The aim is to find, among 11 crystals that contain aluminium, one with a c-axis phonon-limited resistivity at 300 K of 8.2 μΩ cm (tolerance 1.0 μΩ cm). Each candidate is calculated in turn with PBEsol in the unnamed code. From earlier calculations, the candidates have the following Drude plasma energies:

```json
[
  {"candidate": "AlCuPt2", "structure": "P3m1", "Drude plasma energy (eV)": 5.61},
  {"candidate": "Al3NiAgIr", "structure": "P4mm", "Drude plasma energy (eV)": 5.37},
  {"candidate": "AlNiCu", "structure": "P3m1", "Drude plasma energy (eV)": 5.92},
  {"candidate": "Al3Pd2", "structure": "P-3m1", "Drude plasma energy (eV)": 5.88},
  {"candidate": "AlRu", "structure": "NiAs type", "Drude plasma energy (eV)": 7.27},
  {"candidate": "TaAlCoCu", "structure": "P4mm", "Drude plasma energy (eV)": 4.61},
  {"candidate": "Al2PtRu", "structure": "P4/mmm", "Drude plasma energy (eV)": 4.84},
  {"candidate": "Ti2AlRu3", "structure": "P4/mmm", "Drude plasma energy (eV)": 4.97},
  {"candidate": "Al2Ru", "structure": "P4/mmm", "Drude plasma energy (eV)": 6.46},
  {"candidate": "Zr2AlSb3", "structure": "P-4m2", "Drude plasma energy (eV)": 3.66},
  {"candidate": "TiAl2Ir", "structure": "I-4m2", "Drude plasma energy (eV)": 4.31}
]
```

The choice is guided by earlier results for crystals that contain aluminium: where the Drude plasma energy is higher, the c-axis phonon-limited resistivity at 300 K is mostly lower.

We start with Al3NiAgIr, which gives 10.2 μΩ cm. Since the value is too high, we pick AlCuPt2 with its higher Drude plasma energy (5.61 eV) and obtain 16.9 μΩ cm. AlCuPt2 took the value further from the target despite its Drude plasma energy, so the rule of thumb has limits here. We continue. Since the value is too high, we pick Al3Pd2 with its higher Drude plasma energy (5.88 eV) and obtain 7.8 μΩ cm. The result is within tolerance, so this is the crystal sought, and the search ends after three runs.